This search covers 13 crystals of four elements. The goal is a maximum zone-centre phonon frequency without LO shift of 381 cm⁻¹ within 20 cm⁻¹, and candidates are calculated one after another using PBEsol in the unnamed plane-wave code.

The bulk moduli of the candidates, known from earlier calculations, are as follows:

| candidate | structure | bulk modulus (GPa) |
|---|---|---|
| Ti2GePbO6 | P4/mmm | 193.1 |
| SrCaMg4Sb4 | P2/m | 41.6 |
| Sc3Al2InN6 | Cm | 216.4 |
| AlGa3InSb5 | R3m | 49.5 |
| In6SbAs3P2 | P3m1 | 55.6 |
| AlGaIn2O6 | P-6m2 | 191.5 |
| Ba2TiMoO6 | Fm-3m | 186.3 |
| ScGaCu2O4 | P-3m1 | 154.7 |
| B3SbAsP | P3m1 | 132.2 |
| ZnCdSi2As4 | I-4 | 70.8 |
| Al2Ga4AsP5 | Pmm2 | 82.9 |
| Cu2GeSe2S | Cmc2_1 | 74.0 |
| InSb2BrO4 | P4/mmm | 82.4 |

Among crystals of four elements, a higher bulk modulus has mostly gone with a higher maximum zone-centre phonon frequency without LO shift in earlier results, and this guides which candidate to try next. The first candidate is SrCaMg4Sb4, and its maximum zone-centre phonon frequency without LO shift comes out at 264 cm⁻¹. That is below the target, so the next candidate should have a higher bulk modulus: Al2Ga4AsP5, whose bulk modulus is 82.9 GPa. It gives 455 cm⁻¹. According to a straight line through the two most recent results, the target corresponds to a bulk modulus of about 66.9 GPa. The candidate closest to this value is ZnCdSi2As4, with 70.8 GPa, and it produces 389 cm⁻¹. This is close enough to the target, and the search among the candidates ends here after three runs.